Tuning the volume per atom of CdSiAs2 (I-42d) by biaxial strain in the (100) plane

The aim is to find the biaxial strain in the (100) plane at which the volume per atom of CdSiAs2 (I-42d) reaches 23.884 Å³, within 0.030 Å³. This is determined with PBEsol calculations in the unnamed code. Runs are available at -1, 0, +1 and +2 % and at no intermediate or further settings.

The first run, at 0 %, gives 23.651 Å³.

Because stretching a crystal usually gives it more volume, a value that is too low indicates which side to search. The next setting was +1 %, and the result was 23.875 Å³.

This meets the target within the tolerance. The search stops here, with two runs made in total.